## Choosing from crystals that contain lithium on the basis of density

Which of 11 crystals that contain lithium has a density of 5.5 g/cm³, within 0.2 g/cm³? The density is calculated for one candidate at a time with PET-OMat-S in UPET.

The known mean atomic masses of the candidates are as follows.

| candidate | mean atomic mass (u) |
|---|---|
| Li2IrOsO6 (R-3) | 49.23 |
| Li2VSe2 (I222) | 44.55 |
| Li3Zn (Fm-3m) | 21.55 |
| Li2ZnO2 (P-3m1) | 22.25 |
| LiPN2 (I-42d) | 16.48 |
| Li3TaO4 (Pmn2_1) | 33.22 |
| Li2TiSiO5 (P4/nmm) | 18.87 |
| Li9Ge4 (P6_3/mmc) | 27.15 |
| Li8SeS3 (Pm-3m) | 19.22 |
| LiHgB2C2 (P-3m1) | 42.20 |
| LiCuPO4 (R-3) | 23.64 |

Earlier results for crystals that contain lithium show that those with a higher mean atomic mass mostly have a higher density. This guides the choice of candidate. Li8SeS3 is taken first. Its density is 2.0 g/cm³. With the result below the target, Li2IrOsO6 follows, having a mean atomic mass of 49.23 u, which is higher. Its result is 8.1 g/cm³. Drawing a straight line through the two latest results gives a mean atomic mass of roughly 36.44 u. Li3TaO4, with 33.22 u, is nearest among those remaining and returns 4.7 g/cm³. From the last two results, a linear estimate suggests a mean atomic mass of about 36.99 u. The remaining candidate nearest to this is LiHgB2C2 (42.20 u), giving 6.6 g/cm³. The mean atomic mass of the wanted crystal should lie between 33.22 u and 42.20 u, on the evidence of the results so far and the rule behind the search. No untried candidate is to be found there, so the search stopped after four runs. The nearest result was 4.7 g/cm³, for Li3TaO4.